The aim was to find the share of Sn replaced by Ge at which the bulk modulus of Si5Sn3 (Pm) reached 75.3 GPa, within 0.5 GPa. Calculations with MACE-MPA-0 in MACE were used to answer this. The set of settings at which runs could be made was restricted to 0, 33.3, 66.7 and 100 %.

The first run, at 100 %, gave 79.6 GPa. A value that was too high came from the first run, which had used the setting at the end of the range. The search therefore continued with 66.7 % on the only side left, and this run gave 75.2 GPa. This met the tolerance, and no further runs were needed. In total, two runs were made.